Among 10 crystals that contain tantalum, we look for a formation energy of −0.777 eV/atom, within 0.030 eV/atom. Calculations with r2SCAN+D3(BJ)+SOC in the unnamed code test the candidates one after another. From earlier calculations, we already have the mean nearest-neighbour distance for each candidate:

```
candidate    structure  mean nearest-neighbour distance (Å)
Ti3Ta3SiGe2      P-62m                               2.5749
Ta3NbC4          Pm-3m                               2.2259
Ta5Nb3N8          Amm2                               2.1946
Ta2Mo3          I4/mmm                               2.7336
TaNb7N8          P-6m2                               2.1953
Ta5NbC3           P31m                               2.1789
HfTi2TaN4         Pmm2                               2.1513
Ta3WC4           Pm-3m                               2.2105
Ta7NbN8          P-6m2                               2.1960
Ta3B2           P4/mbm                               2.2318
```

The choice is guided by earlier results. In crystals that contain tantalum, a larger mean nearest-neighbour distance mostly comes with a higher formation energy.

Candidate one is TaNb7N8. Its calculated formation energy is −1.370 eV/atom. This falls short. A larger mean nearest-neighbour distance should help, so Ti3Ta3SiGe2 is tried. Its mean nearest-neighbour distance is 2.5749 Å, its result −0.608 eV/atom. The value is above the target. Next is Ta3B2, with a smaller mean nearest-neighbour distance of 2.2318 Å. It gives −0.764 eV/atom. The result matches −0.777 eV/atom within the tolerance. The search among the crystals stops here.